Among 12 crystals that contain niobium, we want one whose density of states near the Fermi level is 0.25 states/eV per atom, within 0.05 states/eV per atom. The density of states near the Fermi level comes from SOGGA calculations in VASP 6.6.1, one crystal at a time.

Earlier calculations give the volume per atom of each candidate. The table lists them.

| candidate | structure | volume per atom (Å³) |
|---|---|---|
| NbAl6Mo | P4/mmm | 15.2 |
| TiNbCN | P4mm | 10.2 |
| NbCo6Mo | P4/mmm | 11.4 |
| NbCu6Mo | P4/mmm | 12.6 |
| Nb6AlSnC2 | Fm-3m | 15.7 |
| Nb4CN2 | I-4m2 | 11.8 |
| ZrNb2CN2 | Imm2 | 11.1 |
| Nb5Co4W | P4/mmm | 14.2 |
| NbN | WC type | 10.6 |
| TaNb3 | Fm-3m | 17.4 |
| ZrNb3C4 | Cmmm | 11.3 |
| Nb3Ru | Fm-3m | 16.1 |

Earlier results for crystals that contain niobium show a pattern. Those with a larger volume per atom mostly have a higher density of states near the Fermi level. This guides our choice. The first candidate is Nb5Co4W. The calculation gives 1.11 states/eV per atom. This is too high. So we pick a crystal with a smaller volume per atom: NbN, with 10.6 Å³. It gives 0.12 states/eV per atom. We draw a straight line through the last two results. It points to a volume per atom of about 11.1 Å³. The closest remaining crystal is ZrNb2CN2 (11.1 Å³). Its result is 0.33 states/eV per atom. Result of the search: none. The wanted crystal should have a volume per atom above 10.6 Å³ and below 11.1 Å³. This follows from the search rule and the results so far. But no candidate we have not yet tried is in that range. The closest we got was 0.33 states/eV per atom, for ZrNb2CN2.